Task: among 16 crystals that contain copper, find one with a bulk modulus of 50.77 GPa, within 4.00 GPa. Method: PET-MAD-S 1.6. Program: UPET. One candidate per run.

The candidates and their formation energy, as known from earlier calculations, are as follows.

```
candidate           formation energy (eV/atom)
InCuSn (R-3m)                          -0.0098
InCuAgSn (Pm)                           0.0635
Na2CuAgI4 (P-42m)                      -0.9238
CuAgHgGeS4 (I-4)                       -0.3557
ZnCu2GeTeSe3 (P1)                      -0.3795
InCu2Au (P4/mmm)                       -0.0442
CuAuSn2 (Pnnm)                         -0.0563
GaCuTeSe (P3m1)                        -0.3991
Cu2AgSn (Pm)                            0.0847
MgCu2GeTe4 (I-4)                       -0.3429
InCuAuSn (P3m1)                        -0.1092
Al8Cu3Ru (C222)                        -0.2382
Cu3Rh (Cu3Au type)                      0.0266
Sc2CuAg (P4mm)                         -0.1676
In2Cu2SeS3 (C2)                        -0.6319
Ti3Cu4W (I4mm)                         -0.0369
```

Among crystals that contain copper, a higher formation energy mostly goes with a higher bulk modulus, according to earlier results. We use this to choose the next candidate. Run 1 is for Sc2CuAg. It gives 73.95 GPa. The result is too high. Next is a crystal with a lower formation energy: MgCu2GeTe4, with -0.3429 eV/atom. It gives 48.37 GPa. This is the crystal we were looking for. No further candidate is needed.